Using PBEsol in Quantum ESPRESSO 7.5, we calculate the substitution energy of 11 point defects in crystals that contain silicon one at a time until one comes to 1.6 eV, within 0.1 eV. Earlier calculations give the following values of change in volume per atom for the candidates.

| candidate | crystal structure | defect | change in volume (%) |
|---|---|---|---|
| Si3C | P-4m2 | Co-doped, cell of 32 atoms | −3.7 |
| La2MnCoSi2 | P-4m2 | Y-doped, cell of 24 atoms | −1.3 |
| SiGe4Sn3 | P-43m | Al-doped, cell of 32 atoms | 0.5 |
| Si3GeO8 | C2 | Al-doped, cell of 24 atoms | 4.5 |
| CoSi2 | fluorite | Ni-doped, cell of 24 atoms | 0.5 |
| TiTaSi2 | Immm | Hf-doped, cell of 32 atoms | 1.2 |
| FeCo2Si | Heusler | Sb-doped, cell of 32 atoms | 2.5 |
| SiC | P6_3mc | Ge-doped, cell of 32 atoms | 0.9 |
| Ti3Co3Si2Ge | P-6 | Sb-doped, cell of 27 atoms | 2.7 |
| WSiGe | I4mm | Ga-doped, cell of 27 atoms | 0.0 |
| NiSi2 | Immm | In-doped, +2% biaxial strain in the (110) plane, cell of 24 atoms | 1.6 |

For point defects in crystals that contain silicon, previous results suggest that the substitution energy is mostly higher where the change in volume per atom is larger. The choice is guided by this. We start with In-doped NiSi2, whose substitution energy comes out as 0.9 eV. Too low. The next candidate, Sb-doped Ti3Co3Si2Ge, has a larger change in volume per atom (2.7 %) and gives 1.6 eV. Since the result lies within the tolerance, this is the crystal sought and no further candidates need checking.